The question addressed is which biaxial strain in the (0001) plane brings the mean nearest-neighbour distance of Ga2In2TeSe3 (P3m1) to 2.586 Å, within 0.001 Å. Answers are obtained from PET-MAD-S 1.6+D3(BJ) calculations carried out in UPET. Within this study, a crystal can be evaluated at -2.4, -1.6, -0.8 and 0 % only.

The first run, at 0 %, gives 2.600 Å. The result up to this point is too high. Given that stretching a crystal usually moves its atoms apart, the setting −0.8 % is examined next. It gives 2.593 Å. According to a linear estimate based on the last two runs, the target should be met at about −1.60 %. At −1.6 %, the nearest setting that can be used, the result is 2.586 Å. This value satisfies the tolerance, and the search therefore ends.